For AlN (rock salt), the biaxial strain in the (110) plane is varied until the mean nearest-neighbour distance reaches 2.010 Å within 0.005 Å. Each run is a PBE calculation in SIESTA. The data set covers -4.5, -3, -1.5 and 0 % and no intermediate settings.

The search opens with a run at 0 %, which gives 2.038 Å. It is known that stretching a crystal usually moves its atoms apart. With the current value too high, the next setting is -1.5 %, and it gives 2.007 Å. That result is close enough to 2.010 Å, and the search stops after two runs.